For SnTe (rock salt), the biaxial strain in the (001) plane giving a volume per atom of 30.10 Å³, with a tolerance of 0.20 Å³, was searched for. The calculations were carried out at the PBEsol level using ABINIT 10.8.3. Only the settings -3, -1.5, 0, +1.5 and +3 % can be used for the runs.

The search was started at 0 %. The result was 31.00 Å³.

A value that is too high has been obtained up to this point. Since stretching a crystal usually gives it more volume, the setting -3 % is selected next, and the result is 29.19 Å³.

The last two results, joined by a straight line, place the target at about -1.5 %. At -1.5 %, the nearest setting available, 30.09 Å³ was obtained.

This lies within the tolerance, and the search is ended.